At which strain along [0001] under uniaxial stress does the birefringence of YAl3O6 (R3) reach -0.0271, within 0.0006? This is answered with r2SCAN calculations in the unnamed plane-wave code. The calculations are limited to 0, +0.75, +1.5 and +2.25 %, and no other settings are possible.

Starting at +0.75 %, the value comes out as -0.0355. Too low. One run alone does not tell which way to move, so a second run follows at 0 %, giving -0.0393. A straight line through the last two runs reaches the target at about +2.41 %. The nearest available setting is +2.25 %, which gives -0.0274. With this, the target -0.0271 is met within the tolerance. The search is complete.